Finding the share of V replaced by Hf at which VCo (CsCl type) reaches a target mean nearest-neighbour distance

Exercise: at which share of V replaced by Hf does the mean nearest-neighbour distance of VCo (CsCl type) reach 2.50 Å, within 0.01 Å? Calculations with r2SCAN in the unnamed plane-wave code answer this. We may compute the crystal at 0, 25, 50, 75 and 100 % and at no other setting.

At 50 %, the first run gives 2.63 Å. Too high. A single run does not tell the direction, so we try 75 % as well and get 2.69 Å. Moving this way made things worse. A run at 25 %, on the other side, gives 2.57 Å. Right direction, but not far enough. Going on to 0 % gives 2.50 Å. The result meets the target 2.50 Å within the tolerance, so no further run is needed.

For reference, all runs of this exercise are tabulated below in the order performed.

| share replaced (%) | mean nearest-neighbour distance (Å) |
|---|---|
| 50 | 2.63 |
| 75 | 2.69 |
| 25 | 2.57 |
| 0 | 2.50 |